**A crystal with a set elastic constant C11 among crystals of four elements**

10 crystals of four elements are candidates. Target elastic constant C11: 209.0 GPa, within 20.0 GPa. Each is calculated in turn with PBEsol in the unnamed code.

The volume per atom of each candidate is known from earlier calculations.

```
candidate,volume per atom (Å³)
YGaIn2O6 (P-6m2),13.1
MgZnGe2O6 (R3),9.9
HfTiPb2O6 (P4/mmm),13.1
Zr2HfTiN4 (P4/mmm),11.2
ZrHf2NbN4 (I-4m2),11.3
Ba2NbAlO6 (P4/mmm),12.7
ZnCdC2N4 (R-3m),11.7
LiCdAuSn (F-43m),18.8
ScAlSb2O6 (R3m),12.8
HfTi2NbN4 (P-6m2),10.1
```

Among crystals of four elements, a larger volume per atom has mostly gone with a lower elastic constant C11 in earlier results. The choice follows this. Start with ZrHf2NbN4. Its elastic constant C11 is 645.5 GPa. This is too high, so a crystal with a larger volume per atom is taken next: LiCdAuSn, whose volume per atom is 18.8 Å³. It gives 74.7 GPa. That is too low, so the next candidate has a smaller volume per atom: YGaIn2O6, with 13.1 Å³. It gives 228.0 GPa. This crystal lies within tolerance of the target, and the search is complete.